Target: an estimated Vickers hardness of 5.84 GPa, within 0.20 GPa. The candidates are 11 elemental crystals. We run PET-OMAD-S calculations in UPET, one crystal after another. The table below shows the bulk modulus for each candidate. These values come from earlier calculations.

| candidate | bulk modulus (GPa) |
|---|---|
| Si (C2/m) | 81 |
| Ge (diamond) | 64 |
| Si (I4/mmm) | 83 |
| Sn (diamond) | 42 |
| Sn (R-3) | 39 |
| Sn (Cmcm) | 35 |
| Si (R-3) | 82 |
| Si (Cmcm) | 78 |
| Si (diamond) | 88 |
| Si (Ia-3) | 85 |
| Ge (R-3) | 58 |

The choice is guided by earlier results for elemental crystals. They show that a higher bulk modulus mostly comes with a higher estimated Vickers hardness.

The search begins with Si (diamond), which gives 7.66 GPa. Too high. We move to a lower bulk modulus and try Ge (diamond) (64 GPa). The result is 5.95 GPa. This is the crystal the search was after. It took two runs to find it.